The question was which of 15 films that contain oxygen had an electron affinity of 1.596 eV, within 0.200 eV. We calculated the electron affinity one candidate at a time, with HSE06@PBE in GPAW. Before any of this, the crystal structures had been relaxed with LDA. The table below gave the band gap for every candidate, taken from earlier calculations.

| candidate | crystal structure | film | band gap (eV) |
|---|---|---|---|
| MgCd2Sn3O9(0001) | – | 15 Å, Mg at the surface | 3.300 |
| ZrO2(100) | P4_2/nmc | 8.9 Å | 4.915 |
| Al2GaInO6(10-10) | P-3m1 | 8.2 Å | 3.406 |
| LiNbO3(0001) | – | 9 Å, Li at the surface | 5.988 |
| Li3AlGa2O6(100) | C2/m | 8.6 Å | 3.865 |
| MgSnO3(0001) | R-3 | 18.6 Å | 4.740 |
| YClO(101) | P4/nmm | 9.9 Å | 5.866 |
| TaAlO4(100) | I-4m2 | 3.8 Å | 6.162 |
| SiGeN2O(010) | Cc | 11.2 Å | 3.895 |
| MgZnO2(110) | P4/mmm | 8.4 Å | 3.146 |
| Al2CO(11-20) | P-6m2 | 6.9 Å | 3.366 |
| Ga2O3(100) | C2/m | 17.7 Å | 4.207 |
| BaCO3(001) | Pnma | 13.3 Å | 4.943 |
| ZnSnO3(001) | C2/m | 17.4 Å | 3.139 |
| SnO2(100) | I4_1/amd | 4.0 Å | 3.566 |

Earlier results for films that contain oxygen showed that those with a larger band gap mostly had a smaller electron affinity. We used that to guide the choice.

Our first calculation was for Li3AlGa2O6(100) and gave an electron affinity of 2.636 eV.

The value was too high. Next came MgSnO3(0001), a crystal with a larger band gap (4.740 eV), and it gave 2.541 eV.

With the result above the target, we chose YClO(101), which had a larger band gap at 5.866 eV, and got 1.701 eV.

YClO(101) came out at 1.701 eV, which met the target of 1.596 eV. It had taken three runs.